Pressure needed for a chosen mean nearest-neighbour distance in Ti (P6/mmm)

This search uses PBEsol in VASP 6.6.1 to find out at which pressure the mean nearest-neighbour distance of Ti (P6/mmm) comes to 2.6685 Å, within 0.0040 Å. Runs can be done only at 0, 3, 6 and 12 GPa, and at no other settings.

The first run, at 6 GPa, gives 2.6256 Å. The current value is too low. It is known that pressure usually brings the atoms closer together, so 0 GPa is the sensible next setting. It gives 2.6664 Å. This is close enough to 2.6685 Å, and the search ends.